Finding the pressure that gives Sc2TiInO6 (R3) a chosen mean nearest-neighbour distance

Using PBEsol in VASP, we search for the pressure that gives Sc2TiInO6 (R3) a mean nearest-neighbour distance of 2.0280 Å, within 0.0010 Å. At settings other than 0, 2, 4 and 6 GPa, no runs could be done.

Starting at 4 GPa gives a value of 2.0245 Å. Up to this point the value was too low. It is known that pressure usually brings the atoms closer together, so the search moved to 0 GPa and obtained 2.0369 Å. A linear estimate based on the last two runs points to about 2.9 GPa. We therefore run at 2 GPa, the closest available setting, and obtain 2.0307 Å. Settings 2 GPa and 4 GPa are neighbours, and their results bracket 2.0280 Å. Since neither result falls within the tolerance, no setting was found. The closest result, 2.0307 Å, belongs to 2 GPa. A linear estimate places the target at about 2.9 GPa.